## Finding a target change in volume per atom among cadmium-doped crystals that contain oxygen

The task: among 13 cadmium-doped crystals that contain oxygen, find one with a change in volume per atom of 2.96 %, within 0.30 %. Each candidate is calculated in turn with PET-OMat-S in UPET 0.3.1. The distance to the site's neighbours of every candidate is known from earlier calculations. Here they are.

```
candidate,crystal structure,defect,mean distance to neighbours (Å)
ScInO3,P6_3/mmc,"Cd-doped, cell of 30 atoms",2.368
ScAl3O6,R3,"Cd-doped, cell of 40 atoms",2.296
BiVO4,I4_1/a,"Cd-doped, cell of 24 atoms",2.466
Li2NbCo3O8,R-3m,"Cd-doped, cell of 28 atoms",2.253
ScAlGa2O6,R3,"Cd-doped, cell of 40 atoms",2.265
Li2AlGaO4,C2/m,"Cd-doped, cell of 32 atoms",2.215
ZnAl2O4,spinel,"Cd-doped, cell of 56 atoms",2.108
SrO,rock salt,"Cd-doped, cell of 32 atoms",2.563
MgAl2O4,Cmcm,"Cd-doped, cell of 70 atoms",2.224
Mg2Zn3O5,R3m,"Cd-doped, cell of 30 atoms",2.199
AlGaO3,R3c,"Cd-doped, cell of 40 atoms",2.270
YAlO3,Pnma,"Cd-doped, cell of 40 atoms",2.205
GaFeO3,R32,"Cd-doped, cell of 40 atoms",2.269
```

Earlier results for cadmium-doped crystals that contain oxygen show a trend. Those with a larger distance to the site's neighbours mostly have a smaller change in volume per atom. This guides the choice.

The search begins with Cd-doped ScInO3. It gives 0.90 %. Too low. We move to a smaller distance to the site's neighbours and pick Cd-doped ScAlGa2O6 (2.265 Å). The result is 3.11 %. The result matches 2.96 % within the tolerance. The search among the crystals stops here.